To find the pressure for which the lattice parameter a of Mg2Ge (antifluorite) equals 6.3217 Å within 0.0040 Å, we run a series of PET-MAD-S 1.6 calculations in UPET. The choice is restricted to the settings 0, 0.5, 1 and 1.5 GPa, since runs are possible at these values only.

The first run, at 0 GPa, gives 6.3671 Å.

It is well established that pressure usually shortens the lattice parameters. With the current value too high, the sensible next choice is 0.5 GPa, and it yields 6.3482 Å.

A linear estimate through the two most recent results points to about 1.20 GPa. At 1 GPa, the nearest setting available, we get 6.3300 Å.

We are heading in the right direction but are not there yet. A run at 1.5 GPa, further along, gives 6.3125 Å.

The search ends without a setting that meets the tolerance. The target of 6.3217 Å lies between the results for 1 GPa and 1.5 GPa, two neighbouring settings, but neither is close enough. The nearer of the two is 1 GPa, with 6.3300 Å, and a straight line between the two results reaches the target at about 1.24 GPa.